# Matching a target band gap in ZnHgS2 (Cm) by varying the biaxial strain in the (010) plane

This search looks for the biaxial strain in the (010) plane that brings the band gap of ZnHgS2 (Cm) to 0.886 eV, with a tolerance of 0.010 eV, using r2SCAN calculations run in VASP 6.6.1. Only the settings -1.5, -0.75, 0, +0.75 and +1.5 % were available for the runs.

The first run, at -0.75 %, gives 0.941 eV.

The first value is too high. A run at -1.5 % is needed to establish the direction, and it gives 0.998 eV.

Based on a linear estimate through the last two runs, the target should lie at about -0.03 %. At 0 %, the nearest available setting, the result is 0.880 eV.

The result is close enough to the target of 0.886 eV, and the search stops after three runs.